**Biaxial strain in the (010) plane needed for a chosen mean nearest-neighbour distance in Si7Ge (C2/m)**

We look for the biaxial strain in the (010) plane at which Si7Ge (C2/m) has a mean nearest-neighbour distance of 2.3868 Å. A deviation of up to 0.0020 Å is accepted. Each run is a MACE-MPA-0 calculation with MACE 0.3.16. Runs are only possible at -1.5, -0.75, 0, +0.75 and +1.5 %.

The first run, at 0 %, gives 2.3701 Å.
The search stands at a value that is too low. It is known that stretching a crystal usually moves its atoms apart. Following that, the next setting is +0.75 %. It gives 2.3796 Å.
From a linear estimate, the target lies at about +1.32 %. We pick +1.5 %, the nearest available setting, and get 2.3860 Å.
This value is close enough to the target of 2.3868 Å. The search took three runs.